The goal was to identify which of 16 crystals that contain strontium has a Fermi velocity of 5.03 ×10⁵ m/s to within 0.20 ×10⁵ m/s. For this purpose, the Fermi velocity was calculated with PBE in VASP, one candidate after another. Values of the volume per atom for all candidates are available from earlier calculations and are listed below.

\begin{tabular}{lrr}
\hline
candidate & structure & volume per atom (Å³) \\
\hline
Sr3Cd & Fm-3m & 41.7 \\
Sr2LuIn & Heusler & 35.9 \\
SrPd & Cmcm & 27.8 \\
SrCoSO & Pmmm & 18.4 \\
SrCuO2 & P4/mmm & 13.7 \\
SrAlGe & P-6m2 & 25.8 \\
SrMg & CsCl type & 36.7 \\
SrHg & CsCl type & 32.3 \\
SrN2 & I4/mmm & 15.6 \\
Sr2SmIn & Heusler & 38.2 \\
SrMnSO & Pmmm & 19.5 \\
Sr3Ca & Cu3Au type & 51.4 \\
SrEuTeSe & R3m & 33.0 \\
Sr2LaIn & Heusler & 38.2 \\
SrP2 & I4/mmm & 25.4 \\
SrPb & Cmcm & 37.4 \\
\hline
\end{tabular}

Among crystals that contain strontium, earlier results indicate that a larger volume per atom is mostly accompanied by a lower Fermi velocity. This relation was used to select the next candidate.

The initial calculation, for SrMnSO, gives 3.96 ×10⁵ m/s.

The value falls short of the target, and we therefore selected SrCuO2, whose volume per atom of 13.7 Å³ is smaller. Its calculation gives 6.52 ×10⁵ m/s.

A straight line through the last two results puts the target at a volume per atom of about 17.1 Å³. Of the candidates left, SrCoSO comes nearest, with 18.4 Å³. It gives 3.26 ×10⁵ m/s.

A straight line through the last two results puts the target at a volume per atom of about 15.8 Å³. Of those left, SrN2 comes nearest (15.6 Å³), and it gives 5.00 ×10⁵ m/s.

This candidate is accordingly the crystal in question, which brought the search to an end.